Our question concerns GeBiSbTe4 (R3m): for which biaxial strain in the (0001) plane is its volume per atom equal to 29.24 Å³, within a tolerance of 0.05 Å³? We answer it by calculation, using VASP with PBEsol. In the present case, a calculation can be run at -2, -1, 0, +1 and +2 % only.

At 0 %, the calculated value is 29.77 Å³. The current value is too high. From physics we expect the following: stretching a crystal usually gives it more volume. Following this, we continue with −2 % and obtain 29.27 Å³. This lies within the tolerance, and we stop the search at this point.